Search for a target Young's modulus among crystals of space group Pmn2_1 that contain sulfur

The search seeks, among 9 crystals of space group Pmn2_1 that contain sulfur, one with a Young's modulus of 51.6 GPa to within 2.0 GPa, calculating each candidate in turn with PET-MAD-S 1.6+D3(BJ) in UPET.

The table lists the formation energy of each candidate as obtained in earlier calculations.

| candidate | formation energy (eV/atom) |
|---|---|
| Sb2SeSI2 | −0.51 |
| Bi2S2BrCl | −0.84 |
| In2SeS | −0.70 |
| Sb2TeSI2 | −0.45 |
| WMoSe3S | −0.77 |
| In4Se3S | −0.69 |
| In2TeS | −0.55 |
| NbIr2BiS8 | −0.65 |
| IrPS | −0.89 |

In earlier results for crystals of space group Pmn2_1 that contain sulfur, those with a higher formation energy mostly showed a lower Young's modulus. Candidates are chosen with this in mind.

1. Starting with IrPS, the result is 282.7 GPa.
2. The value is too high. Sb2TeSI2 is calculated next, because its formation energy of −0.45 eV/atom is higher. The result is 25.5 GPa.
3. A straight line through the last two results puts the target at a formation energy of about −0.49 eV/atom. Of those left, Sb2SeSI2 comes nearest (−0.51 eV/atom) and gives 28.2 GPa.
4. To raise the result, NbIr2BiS8, with a lower formation energy of −0.65 eV/atom, is calculated next: 52.3 GPa.

This crystal meets the criterion, and the search concludes after four runs.